## Pressure as a handle on the lattice parameter c of Ti3Ta2Nb2N7 (R3m)

Let's find, for Ti3Ta2Nb2N7 (R3m), the pressure at which the lattice parameter c is 52.9864 Å, allowing 0.0300 Å either way. The calculations are done with PET-OMAD-S in UPET. Our options for the calculation are 0, 3, 6 and 12 GPa. Any answer has to be one of these.

Starting with 6 GPa, the result is 52.7059 Å. With the value too low, and given that pressure usually shortens the lattice parameters, the next setting to try is 3 GPa. It gives 52.8541 Å. Drawing a straight line through these two points, the target falls at roughly 0.3 GPa. We go to 0 GPa, the closest setting we can use, and get 53.0018 Å. So we are within the tolerance of the target and can stop here.